Adjusting pressure to reach a chosen mean nearest-neighbour distance for In2CdSe4 (I-42m)

We want the pressure that brings the mean nearest-neighbour distance of In2CdSe4 (I-42m) to 2.6158 Å, give or take 0.0020 Å. Calculations with PET-OMat-S, run in UPET, are used to find it. Only 0, 1.5, 3 and 4.5 GPa are on offer as run settings.

Starting at 0 GPa, the result is 2.6509 Å. 1.5 GPa was chosen next because pressure usually brings the atoms closer together and the last value was too high. It comes out at 2.6321 Å. On a straight line through the last two results, the target would lie at about 2.8 GPa. The nearest setting to hand is 3 GPa. It gives 2.6163 Å. That is near enough to 2.6158 Å. Search finished after three runs.